Using Quantum ESPRESSO with TPSS, candidates from 11 crystals that contain aluminium are calculated one by one until the band gap matches 6.23 eV within 0.20 eV. The crystal structures were relaxed beforehand with PBEsol, a different method from the one used for these values. Each candidate's mean atomic mass is given below. It does not need to be calculated:

```
candidate         mean atomic mass (u)
CsAlS2 (Fd-3m)                   56.00
Ti4Al2CN (P-3m1)                 33.93
CsAlO2 (Fd-3m)                   47.97
YAlO3 (P3m1)                     32.78
Al2S3 (R-3c)                     30.03
AlCu2Ag (P3m1)                   65.49
Al2CoIr (P4/mmm)                 76.28
ZnAl2S4 (spinel)                 35.37
AlCoAg2 (P3m1)                   75.41
Al2O3 (R-3c)                     20.39
AlNi (CsCl type)                 42.84
```

To pick the next candidate, we use a trend seen in earlier results for crystals that contain aluminium: a higher mean atomic mass mostly comes with a smaller band gap.

1. As a first candidate, AlCu2Ag gives 0.00 eV.
2. That is too low, so the next candidate should have a lower mean atomic mass: Al2O3 (R-3c), with 20.39 u. It gives 6.45 eV.
3. Too high. A higher mean atomic mass is needed, so Al2S3 (30.03 u) is next, giving 2.81 eV.

After three runs, the search stops without a match. The results so far and the rule behind the search say that the wanted crystal should have a mean atomic mass between 20.39 u and 30.03 u. None of the untried candidates falls in that range. The closest result was that of Al2O3 (R-3c), with 6.45 eV.